At which biaxial strain in the (001) plane does the strain normal to the plane of ZrTiH2 (Pm) reach -1.2 %, within 0.1 %? Calculations with PBE in VASP 6.6.1 answer this. Calculations are available only at -1.5, -0.75, +0.75 and +1.5 %.

The search starts at -1.5 %, which gives 1.3 %. The value so far is too high. Since a crystal that is stretched in a plane usually gets thinner across it, the next setting is -0.75 %, which gives 0.6 %. A linear estimate from the last two runs puts the target near +1.18 %. The closest available setting is +1.5 %, which gives -1.2 %. This is within the tolerance, so the search ends after three runs.